Which of 11 crystals that contain lithium has a density of 10.15 g/cm³, within 0.30 g/cm³? We calculate the density for one candidate at a time, using SevenNet-0 in SevenNet. Below is the known mean atomic mass for each candidate.

```
candidate                  mean atomic mass (u)
LiZn2Pt (Heusler)                          83.2
Ca4Li5Al3 (P2/m)                           23.0
Rb2LiFeF6 (P-3m1)                          34.8
NaLiO (Pnma)                               15.3
Li3Ga2 (R-3m)                              32.1
BaLiH3 (cubic perovskite)                  29.5
Li2PtC2 (P-3m1)                            46.6
Li5Br4F (I4/mmm)                           37.3
Li2MgAg (Pmmm)                             36.5
RbLiTa2O6 (P4/mmm)                         55.0
LiPd2Bi (Heusler)                         107.2
```

Among crystals that contain lithium, a higher mean atomic mass mostly goes with a higher density. This is known from earlier results. It guided my choice. We start with Li3Ga2. The result is 3.49 g/cm³. The result is below the target. The next candidate should have a higher mean atomic mass. We choose LiZn2Pt, at 83.2 u. It gives 9.68 g/cm³. This is too low. So we pick a crystal with a higher mean atomic mass: LiPd2Bi, with 107.2 u. It gives 10.05 g/cm³. It meets the target within the tolerance. The search needed three runs to find this crystal.